The aim here is to find the biaxial strain in the (001) plane for which WMoO6 (Pm) has a volume per atom of 13.097 Å³, to within 0.020 Å³. Calculations were carried out with the unnamed code at the rVV10 level. Runs are available at -3, -1.5, 0, +1.5 and +3 % and at no other settings.

Starting at 0 %, we obtain 12.865 Å³.

Given that stretching a crystal usually gives it more volume, and that the value found so far is too low, the search continues at +1.5 %. The result there is 12.970 Å³.

A straight line through the last two runs reaches the target at about +3.3 %. The nearest available setting is +3 %, which gives 13.091 Å³.

This meets the target within the tolerance, and the search is therefore complete.